Goal: find the biaxial strain in the (001) plane at which the density of BaSrTi2O6 (Fm-3m) reaches 5.34 g/cm³, within 0.02 g/cm³. Calculations with MACE-MPA-0+D3(BJ) in MACE 0.3.16. We can compute at -1.5, 0, +1.5 and +3 %, and at no setting in between.

At 0 % the result is 5.55 g/cm³.

Current result: too high. Because stretching a crystal usually lowers its density, +3 % is the setting to try next. The run gives 5.34 g/cm³. This result is close enough to 5.34 g/cm³, and the search ends.